### How to find the pressure that gives SiH9C3Cl (P2_1/m) a wanted density

We want to find the pressure at which SiH9C3Cl (P2_1/m) has a density of 1.213 g/cm³, allowing 0.007 g/cm³ either way. Each run is a calculation with rVV10 in the unnamed code. Runs are available at 0, 0.5, 1 and 1.5 GPa and at no other settings.

To begin, we try 1.5 GPa. The result is 1.351 g/cm³. The value so far is too high. We know that pressure raises the density, so the next setting to try is 1 GPa. It gives 1.314 g/cm³. A straight line through the last two runs reaches the target at about -0.36 GPa. The nearest available setting is 0 GPa, which gives 1.210 g/cm³. We are now close enough to the target of 1.213 g/cm³, and the search is complete after three runs.